**Screening crystals of four elements by electronic permittivity**

Calculations with r2SCAN, run in the unnamed code, are used here to find which of 10 crystals of four elements has an electronic permittivity of 3.495, within a tolerance of 0.090, testing one candidate at a time. Earlier calculations already provide the minimum direct gap of each candidate, as listed below.

| candidate | structure | minimum direct gap (eV) |
|---|---|---|
| Na2BiSbO4 | C2 | 1.53 |
| Si2GeSn3N8 | Cm | 1.60 |
| Ba2ZrTiO6 | Fm-3m | 2.81 |
| HfSi3Ge2N8 | Cc | 3.54 |
| ScZnGaO4 | R3m | 2.94 |
| K2TaNbO6 | P4/mmm | 2.40 |
| LuScB2O6 | R-3 | 5.03 |
| Lu2ScAlO6 | C2/m | 4.54 |
| Li3AlGa2O6 | Cm | 1.77 |
| CaCdC2O6 | R-3 | 5.04 |

Earlier results for crystals of four elements show that those with a larger minimum direct gap mostly have a lower electronic permittivity. This trend guides the choice among the candidates.

1. Starting with Si2GeSn3N8, we find an electronic permittivity of 6.340.
2. The last result lies above the target, which calls for a larger minimum direct gap. The candidate CaCdC2O6, at 5.04 eV, yields 2.868.
3. A straight line through the last two results puts the target at a minimum direct gap of about 4.42 eV. Of the candidates left, Lu2ScAlO6 comes nearest (4.54 eV), and it gives 4.153.
4. A linear estimate from the two latest results suggests a minimum direct gap of roughly 4.80 eV. Among those not yet tried, LuScB2O6 is nearest, with 5.03 eV. Its result is 3.438.

With this, the target of 3.495 is met within the tolerance, and the search among the crystals is over.